To find the strain along [0001] under uniaxial stress at which the minimum direct gap of InAlN2 (P3m1) is 0.834 eV, within 0.006 eV, I ran a series of calculations with PBEsol+D3(BJ) in Quantum ESPRESSO 7.5. The geometries come from an earlier relaxation with PBEsol, not from these calculations. I should add that I can only run the calculations at 0, +0.5, +1 and +1.5 % and at nothing in between.

The first run, at 0 %, gave 0.910 eV. Because the run at the end of the range already gave too high a value, the remaining candidates all lay on one side of it. Of those, +0.5 % was next, and it gave 0.871 eV. The last two runs, joined by a straight line, point to about +0.97 %. I ran the nearest setting available, +1 %, which came out at 0.830 eV. Since this lies within the tolerance, the search was complete after three runs.

Below is the full list of those runs, kept in the order in which they were made.

```json
[
  {"strain (%)": 0, "minimum direct gap (eV)": 0.910},
  {"strain (%)": 0.5, "minimum direct gap (eV)": 0.871},
  {"strain (%)": 1, "minimum direct gap (eV)": 0.830}
]
```